Target: a transverse strain of 0.20 % for Sc5InN6 (P2/m), within 0.04 %. The strain along [010] under uniaxial stress is varied in PBE runs with VASP 6.6.1. The only available settings are -2, -1, +1 and +2 %.

At +1 %, the first run gives −0.20 %. The current result is too low. This points to −2 %, because a crystal that is stretched in one direction usually shrinks across it, and the run at −2 % gives 0.41 %. A straight line through the two latest runs hits the target at about −1.0 %. At −1 %, the nearest available setting, the result is 0.20 %. With this result inside the tolerance, the search is complete.

The table lists every run from this page in the order it was made.

| strain (%) | transverse strain (%) |
|---|---|
| 1 | −0.20 |
| −2 | 0.41 |
| −1 | 0.20 |